**WMoTe4 (single layer): determination of the biaxial strain in its plane that yields a specified mean nearest-neighbour distance**

The target is a mean nearest-neighbour distance of 2.725 Å ± 0.001 Å for WMoTe4 (single layer). The biaxial strain in its plane is varied, and each setting is evaluated with SevenNet-l3i5 in SevenNet. Runs can be carried out at -2, -1, 0, +1 and +2 % and at no other settings.

At -2 %, the first calculation yielded 2.719 Å. As the result is too low and stretching a crystal usually moves its atoms apart, the search was moved accordingly. With -1 %, 2.722 Å was obtained. A linear estimate from the last two results places the target near 0.0 %. The closest available setting is 0 %, which gave 2.727 Å. Between -1 % and 0 %, two adjacent settings, the target of 2.725 Å is crossed, but neither result is close enough to it. The nearest value is 2.727 Å, for 0 %. By linear interpolation, the target would be reached at about -0.4 %.

The runs are summarised below in chronological order.

```
strain (%),mean nearest-neighbour distance (Å)
-2,2.719
-1,2.722
0,2.727
```